The question was at which share of K replaced by Li the volume per atom of KI (rock salt) reached 35.1 Å³, within 0.9 Å³. I answered it with calculations using PBE+D3(BJ) in CP2K. Only the settings 0, 25, 50, 75 and 100 % were available for runs, so I could not check anything in between.

My first run was at 75 %. It gave 31.1 Å³. Too low, and one point was not enough to know the direction. A second run at 100 % gave 25.5 Å³.

Drawing a straight line through the last two results put the target at roughly 57 %, so I ran the closest available setting, 50 %. It gave 35.7 Å³. That matched the target of 35.1 Å³ within the tolerance, so I stopped.

All runs mentioned so far are collected below in the order they were carried out.

```
share replaced (%)  volume per atom (Å³)
75                                  31.1
100                                 25.5
50                                  35.7
```